Among 8 crystals of space group Cm, a crystal with a volume per atom of 11.874 Å³ (tolerance 0.700 Å³) was sought. Each candidate was calculated in turn with SevenNet-0 in SevenNet. The candidates and their known mean atomic mass were as follows.

| candidate | mean atomic mass (u) |
|---|---|
| Be4Si3GeAs4P4 | 38.53 |
| VMoH | 49.30 |
| Cd3Pb3Te3Se2S | 127.64 |
| AlGa7SbP7 | 53.35 |
| Ge3SnTe3Se | 99.80 |
| GaAlSb2 | 85.06 |
| HfGeSn2O8 | 51.38 |
| TiAu4Pt4 | 179.56 |

The candidates were ordered using a trend found in earlier results for crystals of space group Cm: those with a higher mean atomic mass mostly had a larger volume per atom.

1. A first calculation for Cd3Pb3Te3Se2S returned 28.562 Å³.
2. Since the value exceeded the target, VMoH was chosen for its lower mean atomic mass of 49.30 u. The result was 10.401 Å³.
3. A straight line through the last two results put the target at a mean atomic mass of about 55.65 u. Of the remaining candidates, AlGa7SbP7 came nearest (53.35 u) and gave 21.720 Å³.
4. With the result too high, the search moved to a lower mean atomic mass: HfGeSn2O8 (51.38 u), which gave 13.403 Å³.

The search was closed after four runs with no crystal found. The guiding rule and the results placed the required mean atomic mass between 49.30 u and 51.38 u. No remaining candidate had a mean atomic mass in that interval. The nearest value recorded was 10.401 Å³, for VMoH.